## Finding a crystal with a set minimum direct gap among crystals that contain indium

We search 10 crystals that contain indium for a minimum direct gap of 0.8 eV within 0.1 eV, calculating each candidate separately with HSE06 in VASP 6.6.1. The calculations start from structures already relaxed with PBEsol.

Each candidate comes with a known mean atomic mass, listed below.

| candidate | structure | mean atomic mass (u) |
|---|---|---|
| In5SbAs4 | I-4m2 | 99.6 |
| AlIn3SbP3 | Pmm2 | 73.3 |
| InSbTe2Se | Cm | 114.2 |
| Lu2GaInO6 | P-3m1 | 63.0 |
| In3SbP2 | Imm2 | 88.0 |
| ScAl2InO6 | Cm | 31.0 |
| Sc2GaIn3N6 | Cm | 49.0 |
| GaInN2 | C2/m | 53.1 |
| Li2InRhO4 | P-3m1 | 37.0 |
| In3SbAs2 | I-4m2 | 102.7 |

For crystals that contain indium, earlier results link a higher mean atomic mass to a smaller minimum direct gap in most cases, and the choice of the next candidate follows this trend. The first candidate is Lu2GaInO6, with a minimum direct gap of 2.8 eV. To bring the value down, the next candidate is In3SbAs2, with a higher mean atomic mass of 102.7 u. It gives 0.3 eV. From a straight line through the last two points, the target lies at a mean atomic mass near 94.8 u. The nearest remaining crystal, In5SbAs4 at 99.6 u, returns 0.3 eV. That is too low, so the next candidate has a lower mean atomic mass: In3SbP2, at 88.0 u. It gives 0.8 eV. This crystal meets the target, and the search ends.